We have 8 cerium-doped crystals and want one with a maximum gap near the Fermi level of 6.90 eV, give or take 0.10 eV. The maximum gap near the Fermi level is calculated with PBEsol, using the unnamed code, for one crystal at a time.

For each candidate, the distance to the site's neighbours is known from previous calculations. We list these values first.

<table>
<tr><th>candidate</th><th>crystal structure</th><th>defect</th><th>mean distance to neighbours (Å)</th></tr>
<tr><td>Al2O3</td><td>R-3c</td><td>Ce-doped, cell of 40 atoms</td><td>2.305</td></tr>
<tr><td>HfO2</td><td>P2_1/c</td><td>Ce-doped, cell of 24 atoms</td><td>2.260</td></tr>
<tr><td>ZrO2</td><td>P2_1/c</td><td>Ce-doped, cell of 24 atoms</td><td>2.262</td></tr>
<tr><td>CaF2</td><td>fluorite</td><td>Ce-doped, cell of 24 atoms</td><td>2.443</td></tr>
<tr><td>TiO2</td><td>P4_2/mnm</td><td>Ce-doped, cell of 24 atoms</td><td>2.199</td></tr>
<tr><td>SrTiO3</td><td>cubic perovskite</td><td>Ce-doped, cell of 40 atoms</td><td>2.115</td></tr>
<tr><td>Y2O3</td><td>Ia-3</td><td>Ce-doped, cell of 40 atoms</td><td>2.345</td></tr>
<tr><td>Ta2O5</td><td>C2/c</td><td>Ce-doped, cell of 42 atoms</td><td>2.222</td></tr>
</table>

Among cerium-doped crystals, a larger distance to the site's neighbours has mostly gone with a larger maximum gap near the Fermi level in earlier results. This tells us where to look first.

The search starts at Ce-doped ZrO2, and the maximum gap near the Fermi level we obtain is 2.11 eV.

Too low. We therefore choose Ce-doped CaF2, with a larger distance to the site's neighbours of 2.443 Å, and obtain 6.85 eV.

That is within the tolerance, so this crystal is the one we wanted.